### Matching a target formation energy within a set of crystals that contain niobium

Our target is a formation energy of -0.9068 eV/atom, within 0.0400 eV/atom, among 12 crystals that contain niobium. Candidates are calculated one at a time with PET-MAD-S 1.6 in UPET 0.3.1.

Each candidate's mean nearest-neighbour distance is already available from earlier calculations, and we list these values here.

| candidate | structure | mean nearest-neighbour distance (Å) |
|---|---|---|
| TaNb2VN4 | P3m1 | 2.1808 |
| Nb4CN3 | Pmn2_1 | 2.2013 |
| HfNbSiC | R3m | 2.3458 |
| Zr2NbSiN2 | Cm | 2.1301 |
| TaNbCN | Cm | 2.2298 |
| HfNbN2 | Pmm2 | 2.2567 |
| TaNb3WC5 | R3m | 2.2197 |
| TaNbW2Si6Ge2 | Pm | 2.6302 |
| NbAlRu2 | P4/mmm | 2.6690 |
| HfTa4NbC6 | P3m1 | 2.2373 |
| Nb4CN2 | I-4m2 | 2.1775 |
| TiTa2Nb2Ru5 | P4/mmm | 2.7030 |

Earlier work on crystals that contain niobium shows that their mean nearest-neighbour distance and formation energy mostly rise together: a larger mean nearest-neighbour distance tends to mean a higher formation energy. This informs our choice.

Calculating HfTa4NbC6 first, we find a formation energy of -0.8038 eV/atom. Since the value is too high, the next candidate should have a smaller mean nearest-neighbour distance. We chose Nb4CN2, with 2.1775 Å, and found -0.9752 eV/atom. Drawing a straight line through the last two points, we expect the target at a mean nearest-neighbour distance of roughly 2.2014 Å. Nb4CN3, at 2.2013 Å, is the nearest of those remaining and gives -1.1731 eV/atom. The result for Nb4CN3 moved away from the target, against the rule of thumb, so the mean nearest-neighbour distance is not all that matters here. We continue the search. Being below the target, this calls for a candidate with a larger mean nearest-neighbour distance. TaNbCN, at 2.2298 Å, gives -0.9249 eV/atom. This is close enough to -0.9068 eV/atom to satisfy the tolerance, and we take this crystal as the result.